The target was a band gap of 1.82 eV, within 0.08 eV. The candidates were 12 crystals of space group P4/nmm that contain oxygen. I calculated one at a time, with PBE in GPAW. These are the known mean atomic masses of the candidates:

| candidate | mean atomic mass (u) |
|---|---|
| YHO | 35 |
| LaZnSbO | 86 |
| Mg3SiO5 | 20 |
| SrTiSnPbO6 | 56 |
| Hg3SiO5 | 79 |
| ZnGeO2 | 43 |
| Zn3SiO5 | 34 |
| YZnAsO | 61 |
| SrAgOF | 58 |
| CuBiTeO | 104 |
| BaCuOF | 59 |
| MoO3 | 36 |

The choice follows a trend seen for crystals of space group P4/nmm that contain oxygen: where the mean atomic mass is higher, the band gap is mostly smaller.

I started with Hg3SiO5, which gave 0.00 eV. Too low. Next was ZnGeO2, with a lower mean atomic mass of 43 u. The result was 0.00 eV. The result was below the target. So I went to a lower mean atomic mass and chose Mg3SiO5 (20 u). That gave 3.85 eV. Drawing a straight line through the last two points gives a mean atomic mass of roughly 32 u. Zn3SiO5, at 34 u, is the nearest one left. It gave 1.77 eV. This one fits, so I stopped here.